Finding the share of S replaced by Te that gives SnS2 (P4_2/nmc) a chosen lattice parameter a

Which share of S replaced by Te gives SnS2 (P4_2/nmc) a lattice parameter a of 4.2452 Å? A deviation of up to 0.0200 Å is accepted. The lattice parameter a is calculated with rVV10 in the unnamed plane-wave code. Runs are possible only at 0, 12.5, 50 and 75 %.

We start at 0 % and get 3.8286 Å.
The value from the first run is too low. That run used an extreme setting, so every remaining setting lies on one side. We try 12.5 % next and get 3.8909 Å.
By a linear estimate, the target lies at about 84 %. The closest available setting is 75 %, and it gives 4.2446 Å.
This is within the tolerance. The search ends.